The task is to pick from 10 crystals of space group I-43d one whose formation energy is -1.00 eV/atom, to within 0.09 eV/atom. I run PBE calculations in VASP for one candidate after another. Earlier calculations give the volume per atom of each candidate, as listed below.

```
candidate,volume per atom (Å³)
Pr3Ni3Pb4,24.23
Si3N4,9.75
Hf3Ni3Sb4,18.73
Si3Sb4O12,15.00
Dy3Ni3P4,17.01
Si3Sb4,27.39
Si3As4,21.70
Si3P4,18.85
Si3Bi4O12,14.92
Er3Co3Bi4,22.63
```

Among crystals of space group I-43d, a larger volume per atom has mostly gone with a higher formation energy in earlier results, and this guides my choice.

1. I begin with Si3P4 and get a formation energy of 0.04 eV/atom.
2. The result is above the target. Next I try Si3Bi4O12, whose volume per atom is smaller (14.92 Å³), and obtain -2.04 eV/atom.
3. Linear estimate: a volume per atom of about 16.89 Å³. Among the remaining crystals Dy3Ni3P4 is closest, with 17.01 Å³, and I find -0.97 eV/atom.

This crystal meets the requirement, and the search ends.